### Locating a specified minimum direct gap among crystals of space group P3m1

The task is to find which of 11 crystals of space group P3m1 has a minimum direct gap of 0.56 eV, within 0.06 eV. The minimum direct gap is calculated for one candidate at a time with r2SCAN in GPAW.

Each candidate's mean atomic mass is available in advance and appears in the table below.

| candidate | mean atomic mass (u) |
|---|---|
| NaAgF2 | 42.21 |
| SiGe5 | 65.21 |
| Mg2Zn3HgS6 | 53.14 |
| Zn2CdHg3S6 | 86.44 |
| B2PN | 16.65 |
| Ca2Mg4Bi3P | 83.53 |
| ScGaInN3 | 45.25 |
| Mg2Zn2SeS3 | 44.32 |
| MgHg2S3 | 86.94 |
| Si5Ge3 | 44.79 |
| Cd4TeSe3 | 101.77 |

Among crystals of space group P3m1, a higher mean atomic mass mostly goes with a smaller minimum direct gap, according to earlier results. This guides the choice of candidates. For B2PN, the first candidate, the result is 1.12 eV. With the value too high, NaAgF2 follows, with a higher mean atomic mass of 42.21 u. It yields 1.41 eV. Contrary to the rule of thumb, NaAgF2 lies further from the target, which shows that mean atomic mass alone does not decide. The search goes on. To lower the result, the search moves to a higher mean atomic mass, choosing Zn2CdHg3S6 (86.44 u). Its result is 0.66 eV. Drawing a straight line through the last two results places the target near a mean atomic mass of 92.34 u. Next is MgHg2S3 (86.94 u), which gives 0.67 eV. For MgHg2S3, the result moved the wrong way. The mean atomic mass is therefore not the only factor, and the search continues. Since the value is above the target, a crystal with a higher mean atomic mass is chosen next. This is Cd4TeSe3, at 101.77 u, and it gives 0.55 eV. With this value inside the tolerance, the crystal is the one sought, and the workflow finishes after five runs.